The goal is a mean nearest-neighbour distance of 1.934 Å for Ta3NbO10 (Pmm2), with a tolerance of 0.001 Å. We vary the biaxial strain in the (001) plane and calculate each case with PET-MAD-S 1.6 in UPET. Not every setting can be computed. The runs are limited to 0, +0.5, +1 and +1.5 %.

The first run, at 0 %, gives 1.920 Å. Here the result is too low. Since stretching a crystal usually moves its atoms apart, we can tell where to look rather than guess. The next run uses +0.5 %, and it yields 1.924 Å. From the last two points, a straight line predicts the target at roughly +1.75 %. At +1.5 %, the nearest available setting, we get 1.934 Å. The result lies within the tolerance, so no further runs are needed.